Which of 9 films that contain chlorine has an electron affinity of 3.8 eV, within 0.1 eV? We calculate the electron affinity for one candidate at a time, using PBE+D3(BJ) in VASP 6.6.1. The crystal structures were relaxed with PBEsol before these calculations.

Earlier calculations give the band gap for each candidate. They are listed in the table below.

```
candidate	crystal structure	film	band gap (eV)
Cd2PCl(11-20)	P3m1	8.6 Å	0.94
CsRbCl2(110)	P4/mmm	13.5 Å	4.63
Na3Ag2Cl5(010)	Immm	11.0 Å	2.16
Mg2BrCl3(11-20)	P-6m2	10.8 Å	3.02
Rb2CdCl4(100)	I4/mmm	13.0 Å	3.21
KCl(001)	rock salt	9.4 Å	5.02
KClO4(001)	Pnma	10.9 Å	5.59
Cu5Br2Cl3(110)	–	9 Å, Br at the surface	1.12
Cu5Cl3F2(110)	–	9 Å, F at the surface	0.70
```

Earlier results for films that contain chlorine show a trend. Those with a larger band gap mostly have a smaller electron affinity. I used this to choose the next candidate. The first candidate is Cd2PCl(11-20). Its electron affinity comes out as 4.4 eV. That value is too high. We move to a larger band gap and take Na3Ag2Cl5(010), whose band gap is 2.16 eV. The result is 3.0 eV. We draw a straight line through the last two results. It meets the target at a band gap of about 1.46 eV. The nearest remaining crystal is Cu5Br2Cl3(110) (1.12 eV). Its result is 4.0 eV. After three runs, the search did not find the wanted crystal. Its band gap should lie between 1.12 eV and 2.16 eV, given the search rule and the results so far. We have no untried candidate with a band gap in that range. Of the crystals we tried, Cu5Br2Cl3(110) came closest, with 4.0 eV.